### Pressure needed for a given volume per atom in Al3GaIn2N6 (P3m1)

Runs with PET-MAD-S 1.6 in UPET 0.3.1 are used to find the pressure at which Al3GaIn2N6 (P3m1) reaches a volume per atom of 11.894 Å³. A deviation of up to 0.030 Å³ is accepted. We can run at 0, 2.5, 5 and 10 GPa. No other settings are possible.

At 10 GPa, the first run yields 11.616 Å³. So far the result is too low. Since pressure lowers the volume per atom, the next run uses 2.5 GPa. The result is 12.055 Å³.

A linear estimate from the last two runs points to about 5.3 GPa. We run at 5 GPa, the closest setting available. The result is 11.900 Å³. The tolerance is met, so the search ends. It took three runs in total.